For BaSrRu2O6 (I-42m), the biaxial strain in the (001) plane required for an in-plane stress of -1.6 GPa within 0.3 GPa is located by successive SevenNet-0 runs in SevenNet. Calculations are available only at the following settings: -2, -1, +1 and +2 %.

The first setting, +1 %, yields 1.4 GPa. The current value is too high. Since more stretching needs more tensile stress, the next run uses -1 % and gives -1.5 GPa. This meets the target of -1.6 GPa within tolerance, and the search stops.